Among 13 crystals of space group P3m1 that contain germanium, a crystal with a maximum zone-centre phonon frequency without LO shift of 272 cm⁻¹, within 20 cm⁻¹, was sought. Candidates were calculated one after another with PBEsol in the unnamed code.

For each candidate, the mean nearest-neighbour distance from earlier calculations is collected in the table below.

| candidate | mean nearest-neighbour distance (Å) |
|---|---|
| MgGePN | 2.02 |
| SiGe2PbO8 | 1.70 |
| TaWGe | 2.65 |
| MgGeBiN | 2.15 |
| MgGeSbN | 2.12 |
| MgGeAsN | 2.05 |
| CdGeCO | 2.02 |
| SiGe11 | 2.44 |
| TiNbGe | 2.72 |
| GeSbCl | 2.78 |
| Si2Ge | 2.37 |
| CaGeCO | 2.04 |
| Ge2Pb3C | 2.51 |

Earlier results for crystals of space group P3m1 that contain germanium showed that those with a larger mean nearest-neighbour distance mostly had a lower maximum zone-centre phonon frequency without LO shift, and this guided the choice of candidates. Starting with CaGeCO, the maximum zone-centre phonon frequency without LO shift was found to be 771 cm⁻¹. As the result lay above the target, TiNbGe was taken next for its larger mean nearest-neighbour distance of 2.72 Å, and it gave 273 cm⁻¹. The search therefore ended with this crystal, which came within the tolerance of the target.